Calculations with r2SCAN in GPAW 26.7.0 were used to find the pressure that brings the lattice parameter a of TlBiS2 (R-3m) to 4.107 Å within 0.002 Å. The computed settings are restricted to 0, 0.5, 1, 1.5 and 2 GPa.

At 0 GPa, the first calculation yields 4.120 Å. It is known that pressure usually shortens the lattice parameters. As the value so far is too high, the next run used 0.5 GPa and yielded 4.107 Å. This meets the target within the tolerance, so the search terminates.